This memo tracks a search through 9 films with (100) faces for an ionisation energy of 8.22 eV, within 0.07 eV. Each candidate is run separately with HSE06@PBE in GPAW. Structural relaxation was done separately and earlier, with PBEsol.

For each candidate, the band gap from earlier calculations is listed below.

```
candidate,crystal structure,film,band gap (eV)
Ga3As2P(100),Imm2,3.9 Å,2.32
Zn2CdSeS2(100),Imm2,7.9 Å,2.90
Zn3Te2Se(100),Imm2,8.4 Å,2.76
ZnSiN2(100),Pna2_1,13.1 Å,3.54
IrSbTe(100),Pca2_1,6.4 Å,0.79
Si3GeSn2(100),Imm2,"8.2 Å, H-capped",1.51
SrCa2F6(100),I4/mmm,5.9 Å,7.27
Pb6SeS5(100),C2/m,12.6 Å,1.44
K2PtH4(100),I4/mmm,14.2 Å,3.65
```

For films with (100) faces, earlier results point to a trend: the band gap and the ionisation energy mostly rise together. So a larger band gap suggests a higher ionisation energy, and we pick accordingly.

1. The first candidate is ZnSiN2(100), and its ionisation energy comes out at 6.57 eV.
2. Below target, so on to SrCa2F6(100), where the band gap is larger (7.27 eV). It gives 8.18 eV.

So this is the one, and the search ends here.